The strain along [110] under uniaxial stress at which the mean nearest-neighbour distance of PbTiO3 (P4mm) attains 2.012 Å, within 0.001 Å, was located by means of LDA calculations in ABINIT. Runs are available at 0, +1.5, +3 and +4.5 % and at no other settings.

The first run was performed at 0 % and gave 1.998 Å. The value obtained so far was too low. Since stretching a crystal usually moves its atoms apart, the next run used +3 %, which gave 2.012 Å. With this value inside the tolerance, the search was concluded.